Task: find the biaxial strain in the (100) plane at which the density of Si4GeC5 (Cm) reaches 3.64 g/cm³, within 0.01 g/cm³. Calculations use PBEsol in VASP 6.6.1. Calculations are restricted to the settings 0, +1.5, +3 and +4.5 %.

A first run at 0 % gives a value of 3.76 g/cm³. The result so far is too high, and stretching a crystal usually lowers its density. On that basis the search continues with +3 %, which returns 3.65 g/cm³. This is within tolerance of the target, and the search ends.